### Screening crystals of three elements by effective hole mass

Which of 11 crystals of three elements has an effective hole mass of 1.63 mₑ, to within 0.05 mₑ? We calculate the effective hole mass one candidate at a time with PBE in VASP. Here are the band gaps of the candidates, from calculations done before.

| candidate | structure | band gap (eV) |
|---|---|---|
| Mg5Cd2O7 | I4/mmm | 1.19 |
| Hf5GeN8 | R-3m | 0.60 |
| TlReS4 | I4_1/amd | 0.81 |
| BeCd2O3 | Imm2 | 0.49 |
| Zr3TiSe8 | Amm2 | 0.51 |
| CaMg7Si4 | P-43m | 0.33 |
| LiZnAs | half-Heusler | 0.53 |
| ScAlO3 | R3m | 3.98 |
| MgZn2O3 | P6_3mc | 1.32 |
| Cd2P2O7 | C2/m | 2.87 |
| Zr3GeO8 | Immm | 2.08 |

For crystals of three elements, earlier results suggest that the band gap and the effective hole mass tend to rise together. That helps in choosing which candidate to try.

The first candidate is Mg5Cd2O7, and its effective hole mass comes out as 0.69 mₑ. That falls short. A crystal with a larger band gap is next, namely Cd2P2O7 at 2.87 eV, giving 1.64 mₑ. This crystal meets the target of 1.63 mₑ, so the search stops after two runs.